# Screening crystals that contain germanium for a target minimum direct gap

Among 10 crystals that contain germanium, the aim is a minimum direct gap of 5.22 eV within 0.20 eV. Candidates are calculated one after another with HSE06@PBE in GPAW. The crystal structures were relaxed with r2SCAN before these calculations. Already available for all candidates is the mean atomic mass, listed here.

| candidate | mean atomic mass (u) |
|---|---|
| Si3GeO8 (Pmmm) | 24 |
| ZnGe2O5 (P-1) | 36 |
| Ru2Ge3 (P-4c2) | 84 |
| GeTe (rock salt) | 100 |
| GeO2 (Pccn) | 35 |
| Ge3SnO8 (C2/m) | 39 |
| Ge4Te3Se (C2/m) | 94 |
| Zr2SiGeO8 (I-4) | 34 |
| Ca3GeSe4 (Pmmm) | 64 |
| Ge3SnO7 (C2) | 41 |

In earlier results for crystals that contain germanium, those with a higher mean atomic mass were mostly the ones with a smaller minimum direct gap. This is used to pick the next candidate.

For Ge3SnO8, the first candidate, the result is 3.14 eV. This is too low, so a crystal with a lower mean atomic mass comes next: Si3GeO8, whose mean atomic mass is 24 u. It gives 6.12 eV. From a linear estimate through the last two results, the target lies near a mean atomic mass of 29 u. The closest remaining candidate is Zr2SiGeO8, at 34 u, which gives 6.34 eV. For Zr2SiGeO8, the value moved the wrong way despite the mean atomic mass, which shows that the mean atomic mass does not decide everything. The search continues from here. With the value above the target, ZnGe2O5 is tried next for its higher mean atomic mass of 36 u. The result is 4.10 eV. Too low. Moving to a lower mean atomic mass, the next choice is GeO2 (35 u), which yields 5.20 eV. This is the crystal that was looked for, and the search ends here.